## Adjusting biaxial strain in the (0001) plane to reach a chosen mean nearest-neighbour distance in SnSeS (P3m1)

The question addressed is which biaxial strain in the (0001) plane gives SnSeS (P3m1) a mean nearest-neighbour distance of 2.6196 Å to within 0.0020 Å. The answer comes from a series of PET-MAD-S 1.6+D3(BJ) calculations in UPET. Runs are possible only at the following settings: -1.5, -0.75, 0, +0.75 and +1.5 %.

The search begins at 0 %, where the calculation gives 2.6280 Å. It is known that stretching a crystal usually moves its atoms apart. With the value so far too high, the workflow continues on the side this indicates and calculates −0.75 %, which yields 2.6202 Å. Since the result falls inside the tolerance, the search is complete after two runs.